At which biaxial strain in the (0001) plane does the Debye temperature of AlN (wurtzite) come to 894.7 K, within 2.0 K? This was determined from PBEsol calculations in Quantum ESPRESSO. Only the settings 0, +1.5, +3 and +4.5 % are accessible in the present set of runs.

The first run, at +4.5 %, gives 870.5 K. +3 % was tried next, because the first run, made at the end of the range of settings, gave a value that was too low and left candidates on one side only. It gave 893.9 K. The result agrees with the target of 894.7 K within the tolerance, so the search stopped here.